At which pressure does InAlSb2 (R3m) reach a mean nearest-neighbour distance of 2.63 Å, within 0.01 Å? This is answered with PET-MAD-S 1.6+D3(BJ) calculations in UPET 0.3.1. Only the settings 0, 1, 2 and 4 GPa are available for calculation.

Starting at 1 GPa, the result is 2.68 Å. The last result was too high. The relevant physical fact is that pressure usually brings the atoms closer together. Accordingly, 2 GPa was chosen next. This run gave 2.66 Å.

From a straight line through the last two results, the target lies at about 3.5 GPa. The next run is at 4 GPa and gives 2.63 Å. This result matches the target of 2.63 Å within the tolerance. The search ends here, after three runs.